## Finding the thickness of a hydrogen-capped film with (110) faces that gives SiGe (zinc blende) a target ionisation energy

The aim is to find the thickness of a hydrogen-capped film with (110) faces that brings the ionisation energy of SiGe (zinc blende) to 4.485 eV, within 0.030 eV. Each run is a PW91 calculation in GPAW. Structural relaxation was done beforehand, with PBE. For reference, the available settings are 4, 6, 7.9 and 9.9 Å, and no others.

At 7.9 Å, the first calculation yields 4.560 eV. That lies too high. To see how the value responds, a second run follows at 4 Å, giving 4.992 eV. Reversing direction, the next run is at 9.9 Å, with a result of 4.489 eV. With this, the target of 4.485 eV is reached within the tolerance, and no further runs are needed.